The aim is to find the pressure at which the lattice parameter a of Ta2Nb3N5 (C2/m) reaches 10.209 Å, within 0.003 Å. This is determined by calculations with PBEsol in VASP 6.6.1. Runs can be carried out at 0, 2, 4 and 8 GPa only.

Starting at 0 GPa, the value obtained is 10.280 Å. With the value too high, the relation that pressure usually shortens the lattice parameters determines the side on which to continue. The run at 4 GPa returns 10.244 Å. Fitting a straight line to the two most recent runs gives an estimate of about 7.9 GPa. The nearest setting that can be used is 8 GPa, where the result is 10.210 Å. The deviation from 10.209 Å is within the tolerance. The search is therefore complete after three runs.